Picking a crystal with a set ionisation energy from films with (100) faces

The question is which of 10 films with (100) faces has an ionisation energy of 7.69 eV, within 0.10 eV. To answer it, the ionisation energy is calculated with PBE in CP2K, one candidate after the other.

Below, the mean nearest-neighbour distance of each candidate is given as found in earlier calculations.

\begin{tabular}{lrrr}
\hline
candidate & crystal structure & film & mean nearest-neighbour distance (Å) \\
\hline
SrAgSeF(100) & P4/nmm & 10.5 Å & 2.573 \\
HfTiO4(100) & C2 & 7.3 Å & 1.880 \\
TiO2(100) & P4\_2/mnm & 11.5 Å & 1.887 \\
NbNO(100) & I4\_1md & 7.8 Å & 1.924 \\
ScGaO3(100) & C2/m & 6.3 Å & 1.906 \\
YTaO4(100) & I-4m2 & 8.0 Å & 1.969 \\
GeO2(100) & P4\_12\_12 & 5.0 Å & 1.777 \\
SrBrF(100) & P4/nmm & 4.2 Å & 2.676 \\
Zr3S2O4(100) & – & 8 Å, S at the surface & 2.125 \\
HfO2(100) & P4\_2/nmc & 5.4 Å & 2.045 \\
\hline
\end{tabular}

The choice here is guided by earlier results for films with (100) faces: a larger mean nearest-neighbour distance mostly comes with a lower ionisation energy.

We start with NbNO(100), which gives 6.49 eV. Too low. A smaller mean nearest-neighbour distance should help, so GeO2(100) (1.777 Å) comes next and yields 8.42 eV. Next comes HfTiO4(100), whose mean nearest-neighbour distance of 1.880 Å is closest to the linear estimate of 1.833 Å. Its result is 7.69 eV. After three runs, the answer is HfTiO4(100), whose value of 7.69 eV agrees with the target of 7.69 eV.